Dependence of the lattice parameter a of TiO2 (P4_2/mnm) on share of Ti replaced by Si

The question is at which share of Ti replaced by Si the lattice parameter a of TiO2 (P4_2/mnm) reaches 4.6326 Å, within 0.0200 Å. Calculations with PBE in CP2K answer it. Calculations are available only at 0, 25, 50, 75 and 100 %, so the answer must be chosen from these settings.

At 25 %, the starting point, the result is 4.5326 Å. The value is below the target. As a single point gives no direction, the next run is at 50 %, which yields 4.4124 Å. A straight line through the two latest results gives about 4 % for the target. The nearest available setting, 0 %, yields 4.6407 Å. This agrees with the target of 4.6326 Å within the tolerance, so the search ends after three runs.